Finding the strain along [0001] under uniaxial stress that gives a target transverse strain for NaLiNb2O6 (R3)

Target: transverse strain of NaLiNb2O6 (R3) equal to 0.521 % within 0.060 %, varying strain along [0001] under uniaxial stress. Method PET-OMAD-S+D3(BJ), code UPET. The setting can only take the values -2, -1, +1 and +2 %.

First run, at +2 %: -0.551 %.

The last value is too low, and a crystal that is stretched in one direction usually shrinks across it. The next setting is therefore +1 %, with a result of -0.267 %.

The last two runs, joined by a straight line, reach the target at roughly -1.8 %. At -2 %, the nearest possible setting, the result is 0.550 %.

That meets the target: -2 % gives 0.550 %, after three runs.